We have 8 films that contain oxygen and want one whose ionisation energy is 5.833 eV, give or take 0.080 eV. We calculate the ionisation energy for one candidate after another with PBE in GPAW 26.7.0.

The table below collects the band gap of each candidate, as earlier calculations give it.

| candidate | crystal structure | film | band gap (eV) |
|---|---|---|---|
| Nb2O5(100) | C2/m | 13.0 Å | 1.42 |
| ScTaO4(001) | P2/c | 5.1 Å | 2.95 |
| CdSnO3(100) | C2/m | 17.4 Å | 0.77 |
| Si5S2O8(001) | – | 9 Å, S at the surface | 2.85 |
| SrCuO2(001) | Cmcm | 4.0 Å | 0.40 |
| ScInO3(001) | C2/m | 13.3 Å | 2.57 |
| ZrTiPb2O6(010) | Amm2 | 8.0 Å | 2.54 |
| InCuO2(11-20) | R-3m | 6.7 Å | 0.30 |

Among films that contain oxygen, a larger band gap mostly goes with a higher ionisation energy, judging by earlier results. That guides our choice here.

The first candidate is Si5S2O8(001), which gives 7.076 eV. That lands too high. We choose Nb2O5(100), which has a smaller band gap of 1.42 eV, and get 5.825 eV. So Nb2O5(100) is our answer, with 5.825 eV. It takes two runs to get there.